Density among crystals of space group R-3m

Which of 10 crystals of space group R-3m has a density of 8.3 g/cm³, within 0.2 g/cm³? The density is calculated with r2SCAN in the unnamed plane-wave code, one candidate at a time.

The mean atomic mass is known for every candidate. It is given below:

| candidate | mean atomic mass (u) |
|---|---|
| KYS2 | 48.03 |
| Sc3S2 | 39.80 |
| InCu2N | 63.98 |
| BaPd4O8 | 53.15 |
| InAuSn | 143.50 |
| InCuSe2 | 84.08 |
| AlIn3N4 | 53.43 |
| V2AlC | 35.22 |
| HfSnH4 | 50.21 |
| SnB3 | 37.78 |

We rely on a trend seen in crystals of space group R-3m. There, the density is mostly higher when the mean atomic mass is higher. The trend applies only to crystals of space group R-3m.

We start with BaPd4O8, which gives 5.5 g/cm³. Too low. Next comes InCuSe2, whose mean atomic mass is higher at 84.08 u. Its result is 6.9 g/cm³. The value falls short. A higher mean atomic mass should help, so InAuSn (143.50 u) is next. It gives 9.8 g/cm³. The range from 84.08 u to 143.50 u is where the wanted mean atomic mass should lie. That range follows from the results so far and the rule that guided the search. It contains no untried candidate. The closest result was 6.9 g/cm³, for InCuSe2. The search ends here without a match.